## Determination of the share of Al replaced by Ga at which AlAgO2 (R-3m) attains a prescribed lattice parameter c

At which share of Al replaced by Ga does the lattice parameter c of AlAgO2 (R-3m) come to 18.69 Å, within 0.01 Å? Calculations with MACE-MPA-0, carried out in MACE, are used to answer this. Runs are possible at 0, 33.3, 66.7 and 100 %, and at no intermediate or other setting.

A first run is made at 100 %. It gives 18.87 Å. The first run, at the extreme setting, gave a value that was too high, which leaves only one direction open. The run at 33.3 % comes next and yields 18.68 Å. This lies within the tolerance of the target value, and no further runs are needed. If interpolated between the runs, the setting for exactly 18.69 Å is about 36.8 %.